Screening crystals of space group P3m1 that contain selenium for a given minimum direct gap

Among 10 crystals of space group P3m1 that contain selenium, one is sought whose minimum direct gap equals 0.686 eV to within 0.020 eV. Calculations with rVV10 in Quantum ESPRESSO 7.5 are made for a single candidate at a time.

Earlier calculations give the following values of mean nearest-neighbour distance for the candidates.

| candidate | mean nearest-neighbour distance (Å) |
|---|---|
| Sn2SeS3 | 2.651 |
| W2Te3Se | 2.714 |
| ScGe2SbSe5 | 2.774 |
| Al4TeSeS2 | 2.472 |
| Sc2Ge2Se2S3 | 2.676 |
| Sc3GeSbSe7 | 2.739 |
| HgPbSe2 | 2.783 |
| Zn2SeS | 2.391 |
| Zr2SeS3 | 2.610 |
| W2Se3S | 2.526 |

The choice is guided by earlier results for crystals of space group P3m1 that contain selenium, in which a larger mean nearest-neighbour distance usually accompanies a smaller minimum direct gap.

1. Al4TeSeS2 is taken first, and its minimum direct gap is 1.025 eV.
2. The result lies above the target. The next choice, Sc2Ge2Se2S3, has a larger mean nearest-neighbour distance of 2.676 Å and gives 0.990 eV.
3. With the value above the target, a candidate with a larger mean nearest-neighbour distance is needed, and HgPbSe2 (2.783 Å) gives 0.442 eV.
4. Linear estimate from the last two results: mean nearest-neighbour distance about 2.735 Å. Closest remaining candidate: Sc3GeSbSe7, at 2.739 Å. Result: 0.902 eV.
5. A straight line through the two most recent results gives an estimated mean nearest-neighbour distance of 2.760 Å for the target. ScGe2SbSe5, whose mean nearest-neighbour distance of 2.774 Å is the nearest available, gives 0.673 eV.

The result is within tolerance of the target, which identifies this as the crystal sought.